At what pressure does the band gap of TiO2 (Fd-3m) reach 4.70 eV, to within 0.01 eV? We answer this with calculations using HSE06 in PySCF 2.15.1. We did not relax the structures with the same method: that step had already been done with PBE. Only the settings 0, 1.5, 3 and 4.5 GPa are open to calculation, and no values in between can be tried.

The search opens with a run at 0 GPa, which gives 4.61 eV. An extreme setting was used first, and it produced a value below what we want. The search can only go one way from there. The next run, with 1.5 GPa, gives 4.70 eV. This result lies within the tolerance, which completes the search.